A crystal with a mean nearest-neighbour distance of 1.91 Å, within a tolerance of 0.02 Å, is sought among 8 crystals that contain aluminium. Calculations are performed one crystal at a time, with revPBE+D3 in GPAW 26.7.0.

The mean atomic mass is known for all candidates, as shown in the table.

```
candidate    structure  mean atomic mass (u)
AlInAsP            R3m                 61.92
AlN           wurtzite                 20.49
GaAlN2          Pmc2_1                 31.18
GaAlP2          Pmc2_1                 39.66
AlP        zinc blende                 28.98
AlBP2            P-4m2                 24.93
Al3BP4           P-43m                 26.96
AlB3P4           P-43m                 22.91
```

Among crystals that contain aluminium, a higher mean atomic mass has mostly been found together with a larger mean nearest-neighbour distance in earlier results, and the search is guided accordingly. AlP was calculated first and yielded 2.37 Å. To bring the value down, the search moved to a lower mean atomic mass: AlN, with 20.49 u, gave 1.90 Å. The result lies within the tolerance, and the crystal is taken as the one that was looked for.